Which biaxial strain in the (110) plane gives SrHfO3 (P4/mbm) a volume per atom of 13.00 Å³, within 0.06 Å³? Each run is a PET-OMAD-S calculation in UPET. The available settings are -4.5, -3, -1.5 and 0 %, and no runs can be made at other values.

First run at -3 %: 12.88 Å³. Current value: too low. It is known that stretching a crystal usually gives it more volume. This points to 0 % as the next setting, and it gives 13.47 Å³. Runs at -3 % and 0 % enclose the target. The run at -1.5 % in between gives 13.17 Å³. Neither -3 % nor -1.5 % gives a result within the tolerance, although the target of 13.00 Å³ lies between them and no setting lies between the two. The nearer result comes from -3 %: 12.88 Å³. Interpolating linearly gives roughly -2.4 % for the setting that would hit the target.